We look among 16 crystals that contain silicon for one with a transverse speed of sound of 4.0 km/s, within 0.1 km/s. Each candidate is calculated separately with PET-OMAD-S in UPET 0.3.1. The following table gives the known mean atomic mass of each candidate.

| candidate | structure | mean atomic mass (u) |
|---|---|---|
| CaCu2Si2 | I4/mmm | 45 |
| PdWSi | Cm | 106 |
| Cd2SiGeAs3P | P1 | 73 |
| Cd2SiGeN4 | P2_1 | 48 |
| Si7Ge | Amm2 | 34 |
| TaBeSi | P6_3/mmc | 73 |
| Zr5SiN8 | F-43m | 43 |
| HfSi3C4 | Amm2 | 39 |
| SiGe9 | Cm | 68 |
| ZrTiMo2Si8 | Pm | 46 |
| Si3Ge2SnN8 | Pm | 33 |
| Si3Ge3SnC | Pmm2 | 54 |
| Sc2Si2O7 | C2/m | 23 |
| BaGaSiH | P3m1 | 59 |
| LaSi | Pnma | 83 |
| HfNbSiC | R3m | 78 |

Earlier results for crystals that contain silicon show that those with a higher mean atomic mass mostly have a lower transverse speed of sound. We use this to decide which candidate to try next. The first candidate is LaSi, and its transverse speed of sound comes out as 2.4 km/s. With the value too low, the next choice is Si3Ge2SnN8, which has a lower mean atomic mass of 33 u and gives 4.1 km/s. The search ends here, since this is the crystal we wanted.